### Matching a wanted band gap within a set of crystals that contain oxygen

In this section, 11 crystals that contain oxygen were searched for one with a band gap of 1.0 eV to within 0.1 eV. The runs were made one after another with SCAN in VASP.

The mean atomic mass of each candidate was already known and is listed in the following table.

| candidate | structure | mean atomic mass (u) |
|---|---|---|
| SrZr2PbO6 | P4/mmm | 57.33 |
| ZrSiO4 | Pmn2_1 | 30.55 |
| Li2AlRhO4 | P-3m1 | 25.97 |
| KLaTi2O6 | Amm2 | 36.97 |
| KIO3 | R3m | 42.80 |
| SrHf2CdO6 | Fm-3m | 65.30 |
| SiO2 | I4_1/amd | 20.03 |
| TiWO5 | I4mm | 44.53 |
| SrCaTi2O6 | Fm-3m | 31.94 |
| RuWO4 | Cmmm | 58.15 |
| TaCdO3 | cubic perovskite | 68.27 |

Earlier results for crystals that contain oxygen had shown that those with a higher mean atomic mass mostly had a smaller band gap, and this guided the choice. The first candidate was SiO2, whose band gap came out at 7.2 eV. The value lay above the target. The next candidate therefore had a higher mean atomic mass: TaCdO3, with 68.27 u, which gave 0.0 eV. A straight line through the last two results put the target at a mean atomic mass of about 61.57 u. Of the candidates left, RuWO4 came nearest, at 58.15 u, and it gave 0.0 eV. This was too low, so a crystal with a lower mean atomic mass was taken next: TiWO5, whose mean atomic mass was 44.53 u. It gave 1.0 eV. This result met the target of 1.0 eV within the tolerance, so the crystal sought had been identified after four runs.